Calculations with r2SCAN in the unnamed code are used to find the strain along [0001] under uniaxial stress for which MoP (WC type) attains a mean nearest-neighbour distance of 2.4511 Å, to within 0.0009 Å. The settings considered here are restricted to -0.8, 0, +0.8 and +1.6 %.

The first run, at 0 %, yields 2.4532 Å. It is known that stretching a crystal usually moves its atoms apart. With the current value too high, the calculation was therefore repeated at −0.8 %, which yielded 2.4485 Å. The target of 2.4511 Å lies between the results for the neighbouring settings −0.8 % and 0 %, but neither result falls within the tolerance. The closest is 0 %, with 2.4532 Å. Linear interpolation between the two results places the target at about −0.36 %.